The task is to find the biaxial strain in the (001) plane that brings the mean nearest-neighbour distance of TiNbN2 (C2/m) to 2.114 Å, within 0.002 Å. Each run is a calculation with MACE-MPA-0 in MACE. Only the settings -3, -2, -1 and 0 % are available for the calculations.

The first run is at 0 %. It gives 2.123 Å.

We have a value that is too high. It is known that stretching a crystal usually moves its atoms apart. That points the search toward −1 %. With −1 % we obtain 2.113 Å.

This is within the tolerance. The search ends here.

A finer estimate by interpolation puts exactly 2.114 Å at about −0.90 %.